## Value of the biaxial strain in the (0001) plane for a chosen minimum direct gap in Li2TaNbO6 (R3)

For Li2TaNbO6 (R3), the biaxial strain in the (0001) plane is sought at which the minimum direct gap comes to 3.60 eV within 0.01 eV. The runs use PW91 in GPAW 26.7.0. Relaxation of the crystal structures was done first, with PBE. Calculations are available only at the following settings: -2.4, -1.2, 0, +1.2 and +2.4 %.

The run at 0 % comes first and gives 3.58 eV. The result lies below the target, and one run cannot show which way to move. The run at +2.4 % gives 3.51 eV. By a linear estimate, the target lies at about -0.7 %. The next run uses the nearest available setting, -1.2 %, and gives 3.60 eV. This is within the tolerance, which ends the search after three runs.

The table lists each of these runs in sequence.

| strain (%) | minimum direct gap (eV) |
|---|---|
| 0 | 3.58 |
| 2.4 | 3.51 |
| -1.2 | 3.60 |